## Finding the shear strain between [1-100] and [0001] at which SiC (R3m) reaches a target minimum direct gap

The aim is to find the shear strain between [1-100] and [0001] at which the minimum direct gap of SiC (R3m) equals 2.763 eV to within 0.006 eV. I use GFN1-xTB calculations carried out with tblite 0.8.0. The geometries come from an earlier relaxation with PBE, not from the method used for the properties. I could only run calculations at 0, +1.5, +3 and +4.5 %, so the answer is restricted to these settings.

A first calculation at 0 % results in 2.834 eV. My first result, obtained at one limit of the settings, exceeded the target. With only one direction left to explore, I ran +1.5 % next and obtained 2.802 eV.

From a linear estimate based on the last two runs, I expect the target near +3.3 %. I run the closest available setting, +3 %, and obtain 2.765 eV. This is close enough to 2.763 eV to meet the tolerance, and I stopped there.